The question was which of 10 crystals of space group R3c that contain oxygen came to a density of 5.045 g/cm³, within 0.100 g/cm³. Candidates were calculated one after the other with r2SCAN in VASP 6.6.1. Before the runs, the mean atomic mass of all candidates was available, as follows.

```
candidate,mean atomic mass (u)
NaTaO3,50.4
ScInO3,41.6
MnGeO3,35.1
AlGaO3,28.9
TiGaO3,33.1
TiIrO3,57.6
ScGaO3,32.5
NaBiO3,56.0
RuBiO3,71.6
VInO3,42.8
```

Previous results for crystals of space group R3c that contain oxygen had shown that the density was mostly higher where the mean atomic mass was higher. This was used to pick candidates. First candidate: NaBiO3. Its density came out as 7.036 g/cm³. To bring the value down toward the target, a lower mean atomic mass was tried: VInO3, at 42.8 u, which gave 6.261 g/cm³. Above target, so the search went to ScGaO3, whose mean atomic mass of 32.5 u is lower. Result: 5.056 g/cm³. Its result lay within the tolerance, so this was the crystal looked for. The search ended after three runs.